## Finding the number of layers at which GaSe (P6_3mc) reaches a target ionisation energy

Calculations with PBE0@PBE in GPAW determine at which number of layers the ionisation energy of GaSe (P6_3mc) reaches 6.24 eV within 0.04 eV. Structural relaxation was carried out beforehand with PBE+D3(BJ). The accessible settings are limited to 1, 2, 3 and 4 layers.

At 3 layers, the first run yields 6.01 eV.

This falls short of the target, and a single point does not show which way to move. A run at 1 layer gives 6.67 eV.

Between 1 layer and 3 layers the result must pass the target, so we run at 2 layers in between, obtaining 6.21 eV.

The result matches the target of 6.24 eV within tolerance, and no further runs are needed.